At which biaxial strain in the (010) plane does the density of CoMoB (Pnma) reach 8.870 g/cm³, within 0.009 g/cm³? Calculations with PBE in VASP 6.6.1 answer this. Calculations can be done at -1, -0.5, 0, +0.5 and +1 % and at no other setting.

The search begins at -0.5 %, with a result of 9.008 g/cm³. It is known that stretching a crystal usually lowers its density. With the current value too high, the search continues at +0.5 %, which yields 8.913 g/cm³. A straight line through the two latest results crosses the target near +0.95 %. The closest available setting is +1 %, and it yields 8.867 g/cm³. This agrees with 8.870 g/cm³ to within the tolerance, and the search is complete.